The search concerns which of 9 crystals that contain silicon has a minimum direct gap of 4.672 eV to within 0.200 eV. Candidates are evaluated one by one using WC in Quantum ESPRESSO 7.5. Structural relaxation was performed separately, using LDA, before the properties were computed. For every candidate, the mean atomic mass is already available and is listed below.

\begin{tabular}{lrr}
\hline
candidate & structure & mean atomic mass (u) \\
\hline
Si4GeSn5 & Imm2 & 77.85 \\
Si3N4 & P31c & 20.04 \\
Si7Ge & R3m & 33.65 \\
Si2GeO6 & C222 & 24.98 \\
ZnSiN2 & R3m & 30.37 \\
Hf2TiSiO8 & I-4m2 & 46.74 \\
Ga2Cd3SiO8 & Cm & 45.20 \\
SiO2 & Cc & 20.03 \\
TiSi4C5 & R3m & 22.03 \\
\hline
\end{tabular}

The choice of candidates is guided by earlier results for crystals that contain silicon, in which those with a higher mean atomic mass mostly show a smaller minimum direct gap.

Hf2TiSiO8 is calculated first and gives 3.934 eV. As the result is too low, Ga2Cd3SiO8 is calculated next, its mean atomic mass of 45.20 u being lower. It yields 0.764 eV. The value obtained for Ga2Cd3SiO8 does not follow the expected trend, suggesting that factors other than mean atomic mass play a role. Further candidates are calculated. A lower mean atomic mass is sought next because the value is too low, and Si3N4, with a mean atomic mass of 20.04 u, gives 4.638 eV. The target of 4.672 eV is thus met by this crystal, and no further candidates were examined.